## Setting pressure for a target maximum zone-centre phonon frequency without LO shift in CsCl (rock salt)

The question is at which pressure the maximum zone-centre phonon frequency without LO shift of CsCl (rock salt) reaches 144.8 cm⁻¹, within 2.0 cm⁻¹. Calculations with PET-MAD-S 1.6+D3(BJ) in UPET answer it. Runs are available only at the following settings: 0, 1, 2, 3 and 4 GPa.

Run one is at 0 GPa. It gives 107.7 cm⁻¹. The first setting tried was the outermost one available. The value it produced was too low. Only one direction is left open. The next run uses 1 GPa and returns 122.4 cm⁻¹. The direction was right, the step too short. A run at 2 GPa goes further. The result is 134.7 cm⁻¹. Drawing a straight line through the last two results gives about 2.8 GPa. The closest setting available is 3 GPa. It yields 145.4 cm⁻¹. The tolerance is met. The search is complete after four runs.